Goal: a volume per atom of 22.4 Å³ (tolerance 0.6 Å³) for WO3 (P6/mmm), by adjusting the share of O replaced by S. Method: PBEsol in VASP 6.6.1. In this setup, runs are possible only at 0, 33.3, 66.7, 77.8 and 100 %.

At 100 %, the first result was 27.3 Å³. I started at the end of the available range and got a value that was too high. That leaves only the settings on one side, and I continued with 77.8 %, which gave 24.5 Å³. The linear estimate from the two latest runs is 61 %. Taking the nearest setting, 66.7 %, I obtained 22.6 Å³. The result lies within the tolerance of the target, so no further runs are needed.